**A target effective electron mass among crystals that contain tin**

Our target is an effective electron mass of 0.230 mₑ, within 0.009 mₑ, among 9 crystals that contain tin. The effective electron mass is calculated one crystal at a time with LDA+U in SIESTA 5.4.2. Before these calculations, the crystal structures were relaxed with a different method, r2SCAN.

From earlier calculations we already know the band gap of each candidate:

| candidate | structure | band gap (eV) |
|---|---|---|
| BaSnO3 | I4/m | 1.4 |
| Si2GeSnO8 | P-1 | 2.4 |
| MgSnO3 | P4mm | 1.2 |
| SnPbO3 | cubic perovskite | 0.9 |
| MgSn2O5 | Cmcm | 1.9 |
| SnO2 | P6_3/mmc | 1.2 |
| SnSiO4 | I-4 | 3.4 |
| HfSnO4 | Pnc2 | 2.8 |
| Ge3SnO8 | C2/m | 1.0 |

The choice is guided by earlier results for crystals that contain tin, in which those with a larger band gap mostly have a larger effective electron mass.

Our first calculation, for BaSnO3, gives 0.349 mₑ.

The value is too high. Going to a smaller band gap, the next candidate is SnPbO3 at 0.9 eV, giving 0.222 mₑ.

Close enough to 0.230 mₑ. This crystal is the one we were after.